Search for a specified bulk modulus in crystals of space group Cmmm that contain nitrogen

Using SevenNet-l3i5 in SevenNet, we calculate the bulk modulus of 9 crystals of space group Cmmm that contain nitrogen one by one until a value of 60 GPa, within 5 GPa, is found.

The following table lists the formation energy of the candidates, taken from earlier calculations.

\begin{tabular}{lr}
\hline
candidate & formation energy (eV/atom) \\
\hline
ZrTiN & -1.293 \\
NbBiN2Cl2 & -0.415 \\
ScAlGaN3 & -0.987 \\
TaBiN2Cl2 & -0.540 \\
ZrTi2N & -0.979 \\
YAl3N4 & -1.144 \\
Al3InN4 & -0.698 \\
Sr4MgZnN4 & -0.550 \\
Sc3InN4 & -1.372 \\
\hline
\end{tabular}

The choice of candidates follows a trend from earlier results for crystals of space group Cmmm that contain nitrogen: a higher formation energy mostly comes with a lower bulk modulus.

The first candidate is ZrTiN, with a calculated bulk modulus of 185 GPa. The value is too high. We therefore turn to Sr4MgZnN4, whose formation energy is higher at -0.550 eV/atom, and obtain 58 GPa. This matches the target of 60 GPa, so the search ends with this crystal.